The aim is to find the pressure at which ScGa2InO6 (R3) has a minimum direct gap of 2.987 eV within 0.020 eV, using AM05 calculations in Quantum ESPRESSO. All calculations used structures relaxed beforehand with PBEsol. Runs are available only at 0, 3, 6 and 12 GPa.

A first calculation at 12 GPa yields 3.385 eV. A run at one limit of the range gave a value that is too high. The search can only move inward from there. Next comes 3 GPa, with a result of 3.109 eV. The last two results, joined by a straight line, point to about -1.0 GPa. We run the nearest available setting, 0 GPa, and obtain 2.987 eV. The search is complete after three runs, since this value is within the tolerance.

All runs are collected in the following table, in the order of calculation.

<table>
<tr><th>pressure (GPa)</th><th>minimum direct gap (eV)</th></tr>
<tr><td>12</td><td>3.385</td></tr>
<tr><td>3</td><td>3.109</td></tr>
<tr><td>0</td><td>2.987</td></tr>
</table>